The aim is to find which of 10 crystals that contain hydrogen has a maximum atomic spin moment of 2.58 μB, to within 0.10 μB. The maximum atomic spin moment is calculated for one candidate at a time with rVV10 in VASP.

Earlier calculations give the following mean nearest-neighbour distance for the candidates:

| candidate | structure | mean nearest-neighbour distance (Å) |
|---|---|---|
| NiH2O2 | P-3m1 | 1.201 |
| MnH2O2 | C2/m | 1.225 |
| FeNiH4O4 | P2/m | 1.207 |
| CoH2O2 | C2/m | 1.203 |
| MnFeH4O4 | P2/m | 1.219 |
| CoCuH4O4 | P-1 | 1.190 |
| NiCuH4O4 | P-1 | 1.190 |
| FePtH4O4 | P2/m | 1.226 |
| NiH2O2 | C2/m | 1.201 |
| FeH2O2 | P-3m1 | 1.213 |

The choice is guided by earlier results for crystals that contain hydrogen: in these, the maximum atomic spin moment is mostly larger where the mean nearest-neighbour distance is larger. The first candidate is FeH2O2, with a maximum atomic spin moment of 3.61 μB. As the result is too high, the search moves to a smaller mean nearest-neighbour distance, choosing NiH2O2 (C2/m) (1.201 Å). This gives 1.59 μB. A linear estimate from the last two results points to a mean nearest-neighbour distance of roughly 1.207 Å. The closest remaining candidate is FeNiH4O4, at 1.207 Å, which gives 3.64 μB. A straight line through the last two results puts the target at a mean nearest-neighbour distance of about 1.204 Å. Of the candidates left, CoH2O2 comes nearest (1.203 Å), and it gives 2.59 μB. The search is complete after four runs, as this is the crystal sought.